# Finding the share of Se replaced by S that gives RbBSe3 (P2_1/c) the wanted band gap

Which share of Se replaced by S gives RbBSe3 (P2_1/c) a band gap of 1.86 eV, within 0.04 eV? Calculations with r2SCAN in VASP settle this. The workflow accepts only 0, 25, 58.3, 83.3 and 100 % as settings, so the answer has to come from this list.

The first run, at 100 %, gives 2.72 eV. Our first run sits at an extreme setting, and its value comes out too high. Only settings on one side remain, so we try 58.3 % next, which gives 2.26 eV. Fitting a straight line to the last two runs puts the target near 22 %. We take 25 %, the closest setting, which yields 2.00 eV. A straight line through the last two points meets the target at roughly 7 %. At 0 %, the nearest setting, we get 1.88 eV. The result falls within the tolerance, and we stop after four runs.